This work finds, by PBEsol calculations with VASP 6.6.1, the biaxial strain in the (001) plane for which the volume per atom of MnO2 (Fd-3m) equals 10.75 Å³ to within 0.01 Å³. Runs are available at -2.25, -1.5, -0.75 and 0 % and at no intermediate values.

A first calculation at −2.25 % returns 10.48 Å³. Physical reasoning sets the next step: stretching a crystal usually gives it more volume. As the value is too low, the search continues at −1.5 % and obtains 10.57 Å³. A straight line through the last two runs reaches the target near 0.00 %. The nearest available setting, 0 %, gives 10.75 Å³. The result agrees with the target of 10.75 Å³ within the tolerance, and the search is complete.